The aim of this part was to find the biaxial strain in the (100) plane at which the volume per atom of Co4Ni (Immm) reached 10.50 Å³, within 0.03 Å³. To answer this, calculations were run with PET-OMat-S in UPET 0.3.1. The only settings at which runs could be carried out were -2, -1, 0, +1 and +2 %.

I started at 0 %, which gave 10.84 Å³. At this point the value was too high. From physics, stretching a crystal usually gives it more volume. Following this, -2 % was run next and gave 10.49 Å³. The result was within the tolerance, and the search ended here after two runs.